### Band gap of Al2O3 (R-3c) as a function of share of Al replaced by Ga

The question is at which share of Al replaced by Ga the band gap of Al2O3 (R-3c) comes to 5.6 eV to within 0.2 eV. It is answered by calculations with PBEsol in VASP. Only the settings 0, 25, 50, 75 and 100 % are available for the calculations.

First setting: 100 %. Result: 2.7 eV.

Since the result at the extreme setting was already too low, the search continues on the one remaining side with 75 %, which gives 3.3 eV.

Not far enough yet. The next setting, 25 %, lies further in the same direction and returns 4.8 eV.

The step went in the right direction but not far enough, so the next run is at 0 %, further on. It gives 6.0 eV.

No setting meets the tolerance. The target of 5.6 eV lies between the results for the neighbouring settings 0 % and 25 %, but neither result is close enough. The nearer is 0 %, with 6.0 eV. A straight line between the two results reaches the target at about 8 %.